Which strain along [11-20] under uniaxial stress brings the band gap of Ca3AsPO8 (R3m) to 4.44 eV, within 0.01 eV? PBEsol calculations in Quantum ESPRESSO 7.5 give the answer. We can run at 0, +1, +2 and +3 % only.

First run at +3 %: 4.36 eV. The opening run took the outermost setting and fell short of the target. This leaves a single direction open. Moving to +2 % gives 4.40 eV. Drawing a straight line through the last two results puts the target near +1.0 %. The closest available setting is +1 %, which gives 4.44 eV. The target, 4.44 eV, is reached within tolerance, so the search ends here after three runs.